This entry finds the strain along [110] under uniaxial stress at which the volume per atom of SiO2 (rutile) reaches 7.589 Å³, within 0.010 Å³. Calculations with LDA in CP2K 2026.2 supply each value. Runs are possible at -1.2, 0, +1.2 and +2.4 % only.

The search begins at 0 %, which yields 7.669 Å³. The value so far is too high. Since stretching a crystal usually gives it more volume, the search moves to -1.2 %, which gives 7.595 Å³. This meets the target of 7.589 Å³ within the tolerance, so no further run follows.